### Searching crystals that contain silver for a target band gap

Among 10 crystals that contain silver, one with a band gap of 0.67 eV is sought, within 0.07 eV. The candidates are calculated one by one with r2SCAN in GPAW 26.7.0. The following values of the formation energy were calculated earlier. There is one per candidate.

| candidate | structure | formation energy (eV/atom) |
|---|---|---|
| Ag3Bi2AsSe6 | P-3m1 | -0.22 |
| AgBiI4 | Imma | -0.60 |
| BaLaAgTeO6 | F-43m | -2.04 |
| Ti2Cr2CuAgS8 | Imm2 | -1.13 |
| Ni2Cu3Ag4Sn3 | P3m1 | 0.16 |
| CuAgSb2S4 | Pmn2_1 | -0.29 |
| ScAgS2 | P3m1 | -1.45 |
| RbCuAgBr4 | P4/nmm | -0.84 |
| Rb2AgBiCl6 | Fm-3m | -1.53 |
| Ba2Ag2CS | P-6m2 | -0.18 |

The choice of candidate relies on earlier results for crystals that contain silver. In those results, the band gap is mostly smaller where the formation energy is higher.

1. The first candidate is Ti2Cr2CuAgS8. Its band gap comes out as 0.00 eV.
2. The value is too low. The next crystal, Rb2AgBiCl6, has a lower formation energy of -1.53 eV/atom. The result is 2.12 eV.
3. The last two results, joined by a straight line, suggest a formation energy of about -1.26 eV/atom. ScAgS2 is nearest among those left, at -1.45 eV/atom. It gives 1.84 eV.

The search stops with no crystal found. To fit, a crystal would need a formation energy of at least -1.45 eV/atom and at most -1.13 eV/atom. This follows from the results of three runs and from the rule used to pick candidates. No remaining candidate has such a formation energy. The nearest value came from Ti2Cr2CuAgS8, which has 0.00 eV.